On the share of Au replaced by Sn required for a target volume per atom in In5Ag4Au3 (Cm)

For In5Ag4Au3 (Cm), the share of Au replaced by Sn is sought at which the volume per atom comes to 22.10 Å³, with a tolerance of 0.10 Å³. Each run uses PBEsol as implemented in VASP. The available runs are restricted to the settings 0, 33.3, 66.7 and 100 %.

Starting at 66.7 %, the calculation returns 21.47 Å³.

This is below the target, and a single run does not show in which direction to move. A second run is therefore made at 100 %. It gives 22.11 Å³.

With this result the target of 22.10 Å³ is met within the tolerance, and the search ends.